Which of the crystals of four elements has the effective electron mass we want

Here we have 10 crystals of four elements, and we want the one whose effective electron mass is 0.22 mₑ, give or take 0.02 mₑ. The effective electron mass of each candidate gets calculated with PBE in SIESTA, one after the other. Before any of these calculations, the crystal structures had been relaxed with PBEsol, which is another method.

We can write down the minimum direct gap for each candidate, since earlier calculations already give it:

| candidate | minimum direct gap (eV) |
|---|---|
| Ca4SbPO (I4mm) | 1.292 |
| BaSn2PbO6 (P4/mmm) | 1.576 |
| Zn6Te2SeS3 (P3m1) | 0.622 |
| Y2ScGaN4 (R3m) | 1.361 |
| ZrTi2Pb3O9 (P4mm) | 2.026 |
| Sc2AlBiO6 (Cm) | 2.272 |
| Sr2ZrTiO6 (I4/m) | 2.735 |
| LuGa2BiO6 (P-3m1) | 2.340 |
| MgZn2CdS4 (P3m1) | 2.110 |
| Sr2ZrHfO6 (Pmm2) | 3.810 |

Earlier results for crystals of four elements show that those with a larger minimum direct gap mostly have a larger effective electron mass, so we use that to choose. The search opens with Sc2AlBiO6, with an effective electron mass of 1.07 mₑ. The result exceeds the target, and the search turns to a smaller minimum direct gap. The choice is Ca4SbPO, at 1.292 eV, which yields 0.23 mₑ. Here we have it: this crystal is the one we wanted.